The aim was to identify the share of As replaced by P at which Al5Sb2As3 (C2) has a volume per atom of 25.4 Å³, within 0.1 Å³. To this end, PBE calculations were carried out with GPAW 26.7.0. Only the settings 0, 33.3, 66.7 and 100 % could be sampled in the calculations.

A value of 24.7 Å³ resulted from the initial run at 66.7 %. A second run at 100 % was made to determine the direction, since the first value was too low. It yielded 24.1 Å³.

The target is reached at about 28 % according to a straight line through the last two results. At 33.3 %, the closest available setting, 25.4 Å³ was found. The deviation from the target of 25.4 Å³ is smaller than the tolerance, and the search was stopped at this point.